Progress on finding the isotropic strain that gives TiO2 (anatase) the wanted pressure

Our aim was to locate the isotropic strain at which TiO2 (anatase) has a pressure of 19.07 GPa, allowing a deviation of 1.00 GPa, and we did this through a series of PBE calculations in the unnamed code. Our runs are restricted to -3, -2.4, -1.8, -1.2 and -0.6 %, which means any answer must come from among these points.

Our starting point was -0.6 %, where the calculation gave 3.54 GPa.
Since compressing the lattice raises the pressure, and the value found so far was too low, the search shifted to -1.2 %, where the result was 7.40 GPa.
The last two runs, joined by a straight line, point to about -3.01 %. At -3 %, the nearest setting we could use, the calculation gave 21.08 GPa.
Since the results at -3 % and -1.2 % bracket the target, the next run was placed at -1.8 %, in between, and gave 11.59 GPa.
The target therefore lies between the results at -3 % and -1.8 %, so we ran next at -2.4 %, which lies between them, and obtained 16.14 GPa.
The settings -3 % and -2.4 % are neighbours, and the target of 19.07 GPa lies between their results, yet both miss it by more than the tolerance allows. The closest result came from -3 %, at 21.08 GPa, and a linear interpolation suggests the target would be reached at about -2.76 %.